On the choice of share of Nb replaced by Ta that gives NbAlO4 (Cmmm) a desired density

Calculations with r2SCAN in VASP are used to determine the share of Nb replaced by Ta at which NbAlO4 (Cmmm) attains a density of 5.6 g/cm³, to within 0.1 g/cm³. The calculations, however, can be carried out only at the settings 0, 25, 50, 75 and 100 %, and the answer must therefore be sought among these values.

The first run, at 50 %, gives 6.1 g/cm³. The value so far lies above the target, but one run alone does not reveal the direction in which to move, so a second is made at 0 %, giving 4.9 g/cm³. Taking the last two results as lying on a straight line gives an estimate of about 29 % for the target. The closest setting available is 25 %, where the calculation gives 5.5 g/cm³. The value is within the tolerance, so the search stops at this point.